# Density of states near the Fermi level among crystals of space group Cm

Here the target is a density of states near the Fermi level of 0.182 states/eV per atom, within 0.010 states/eV per atom. There are 11 crystals of space group Cm to choose from. We work through them one at a time with PBEsol in CP2K 2026.2. The geometries come from an earlier relaxation with r2SCAN. The table below gives the known mean atomic mass of each candidate.

```
candidate  mean atomic mass (u)
Si3GeC4                      26
Ta2W3N5                      98
TaW2Si3                     105
Si3SnC4                      31
W2Si3Ge                      87
Ta2Nb2CN3                    75
VW2Si3                       84
TiSi3C4                      23
Al3SbPN                      41
WMoAs2P2                     82
TaNbN                        96
```

For crystals of space group Cm, earlier results link mean atomic mass and density of states near the Fermi level. Where the mean atomic mass is higher, the density of states near the Fermi level is mostly higher too. That steers the search.

First up is TaW2Si3, with a result of 0.474 states/eV per atom. That is too high. So we pick a crystal with a lower mean atomic mass: Si3SnC4, whose mean atomic mass is 31 u. It gives 0.176 states/eV per atom. This is the crystal we were looking for.